**Selecting from films that contain silicon by work function**

We search 10 films that contain silicon for one with a work function of 2.74 eV to within 0.03 eV, running r2SCAN calculations in the unnamed plane-wave code one candidate at a time.

Here is the mean nearest-neighbour distance of each candidate, as found in earlier calculations.

```
candidate           crystal structure                     film  mean nearest-neighbour distance (Å)
BaSi(100)                        Cmcm                    9.9 Å                                2.886
HfNi2Si2(100)                  I4/mmm                    5.6 Å                                2.325
Si2GeSnC2(100)                  I-4m2                    5.2 Å                                2.014
Co2PdPtSi4(010)                     –  12 Å, Pd at the surface                                2.284
LuRu2Si2(100)                  I4/mmm                    4.2 Å                                2.456
YNbBe2Si2(11-20)                P-3m1                    7.5 Å                                2.366
CaCo2Si2(100)                  I4/mmm                    7.7 Å                                2.369
ThCu2Si2(100)                  I4/mmm                    8.2 Å                                2.492
Ta18Al19Si2(10-11)                  –  13 Å, Si at the surface                                2.624
TiFe2Si(110)                  Heusler                    8.0 Å                                2.395
```

We let earlier results for films that contain silicon guide the choice. In those, the ones with a larger mean nearest-neighbour distance mostly have a smaller work function.

The first candidate is Co2PdPtSi4(010), with a work function of 4.34 eV. That is too high, so the next candidate should have a larger mean nearest-neighbour distance: BaSi(100), with 2.886 Å. It gives 2.75 eV. That matches the target of 2.74 eV, so this is the crystal we were looking for, found after two runs.